The question here is at which share of Te replaced by As the lattice parameter a of Li2Te (antifluorite) reaches 6.419 Å, within 0.006 Å, and we answer it with PBEsol calculations in VASP. Only the settings 0, 6.25, 12.5 and 25 % are available for runs, so the search is limited to these.

The search begins at 12.5 %, where the value is 6.391 Å.

Because the result is too low and the trend is not yet known, a second calculation follows at 6.25 %, with 6.416 Å.

This meets the tolerance, and the search is finished.